Problem: which of 11 crystals with the cubic perovskite structure that contain oxygen has a bulk modulus of 167 GPa within 3 GPa? The bulk modulus is calculated one candidate at a time with PET-OMat-S in UPET. Known volume per atom of the candidates (earlier calculations):

| candidate | volume per atom (Å³) |
|---|---|
| LaTlO3 | 15.931 |
| YTiO3 | 11.815 |
| BaTaO3 | 14.057 |
| BaRuO3 | 13.287 |
| LiTaO3 | 12.419 |
| LaAlO3 | 11.062 |
| SmAuO3 | 14.066 |
| TlBiO3 | 16.154 |
| CaRuO3 | 12.004 |
| SrTiO3 | 12.259 |
| RuPbO3 | 12.707 |

Earlier results for crystals with the cubic perovskite structure that contain oxygen show that those with a larger volume per atom mostly have a lower bulk modulus. This guides the choice of the next candidate.

The first candidate is LiTaO3, with a bulk modulus of 197 GPa. Too high. Next: SmAuO3, with a larger volume per atom (14.066 Å³). Result: 144 GPa. From a straight line through the two latest results, the volume per atom sought is about 13.351 Å³, so BaRuO3, whose volume per atom of 13.287 Å³ is nearest among those remaining, is calculated next. It gives 151 GPa. The value is below the target, which calls for a smaller volume per atom. RuPbO3, at 12.707 Å³, gives 165 GPa. With this result the crystal matches the target of 167 GPa within the tolerance, and the search stops.